Dependence of the minimum direct gap of Zr4HfO10 (R-3m) on pressure

The aim was to find the pressure that brings the minimum direct gap of Zr4HfO10 (R-3m) to 3.819 eV, within 0.006 eV. The calculations used PBE in VASP. The calculations are limited to 0, 3, 6 and 9 GPa.

The starting point was 0 GPa, which gave 3.701 eV.

At the end of the range, the first run fell short of the target. This leaves only settings on one side as candidates. We therefore turn to 6 GPa. It gives 3.784 eV.

A linear estimate from the last two runs places the target near 8.5 GPa. We used the nearest available setting, 9 GPa, and obtained 3.823 eV.

This meets the tolerance. In total, the search required three runs.